**Determination of the biaxial strain in its plane at which InClO (single layer) attains a prescribed electron affinity**

The following question is considered: at which biaxial strain in its plane is an electron affinity of 5.43 eV obtained for InClO (single layer), within 0.02 eV? It is answered by calculations with PBE in Quantum ESPRESSO. The settings open to calculation are restricted to -1.2, 0, +1.2 and +2.4 %.

The starting point is 0 %, for which 5.17 eV is found. This falls short of the target, but one run alone does not reveal how the value responds to the setting. A second run at +2.4 % gives 5.44 eV. Since this falls within the tolerance, the search is complete, two runs having been made. By interpolation between the calculated points, exactly 5.43 eV would be obtained at about +2.31 %.